Using UPET 0.3.1 with PET-OMat-S, we look for the biaxial strain in the (111) plane at which the strain normal to the plane of MgO (rock salt) comes to −0.266 %, to within 0.060 %. Sampling is restricted to -1.6, -0.8, +0.8 and +1.6 %, with nothing in between.

First run: +1.6 %, giving −0.552 %.

Next is +0.8 %, chosen because a crystal that is stretched in a plane usually gets thinner across it and the value so far is too low. It gives −0.284 %. The target of −0.266 % is met within the tolerance, and the search is complete after two runs.